### Band gap of GaCuS2 (I-42d) as a function of biaxial strain in the (001) plane

At which biaxial strain in the (001) plane does the band gap of GaCuS2 (I-42d) reach 0.97 eV, within 0.01 eV? Calculations with MS-PBEl in VASP 6.6.1 answer this. The choice of setting is limited to -1.5, -0.75, 0, +0.75 and +1.5 %.

At -1.5 %, the first run gives 1.07 eV.
The first run sat at an end of the range. Its value was too high. So only the settings on one side are left. We try -0.75 % next and get 1.04 eV.
From the last two runs, a straight line puts the target at about +1.00 %. The nearest setting is +0.75 %. There we get 0.97 eV.
This is within the tolerance. The search ends.